Among 10 crystals that contain rhenium, we are looking for one with a minimum direct gap of 1.15 eV, within 0.04 eV. We compute the minimum direct gap for one crystal after another, using PBE in Quantum ESPRESSO 7.5.

We start from what earlier calculations tell us about the mean nearest-neighbour distance of each candidate:

```
candidate          mean nearest-neighbour distance (Å)
Ba2NaReO6 (Fm-3m)                                 2.15
Sr2LiReO6 (Fm-3m)                                 2.09
Ca2LiReO6 (Fm-3m)                                 2.06
La3ReO8 (Cmcm)                                    2.09
Ba2LiReO6 (Fm-3m)                                 2.13
AgReS4 (Fd-3m)                                    2.22
Y3ReO8 (Cmcm)                                     2.04
CsReS4 (I4_1/amd)                                 2.44
LiRePb2O6 (Fm-3m)                                 2.10
NaReS4 (I4_1/amd)                                 2.28
```

Earlier results give a useful rule for crystals that contain rhenium: where the mean nearest-neighbour distance is larger, the minimum direct gap is mostly smaller. We let this guide the choice.

We start with LiRePb2O6, and its minimum direct gap comes out as 1.52 eV. Too high. AgReS4, whose mean nearest-neighbour distance is 2.22 Å, is larger in mean nearest-neighbour distance and gives 1.35 eV. The result exceeds the target, so a larger mean nearest-neighbour distance is needed. NaReS4 has 2.28 Å and gives 0.48 eV. Let's take stock after three runs. Going by the results so far and the rule we used to steer the search, the crystal we want should have a mean nearest-neighbour distance between 2.22 Å and 2.28 Å. None of the candidates we haven't tried yet falls in that window, so the search ends here without a match. The closest we got was AgReS4, at 1.35 eV.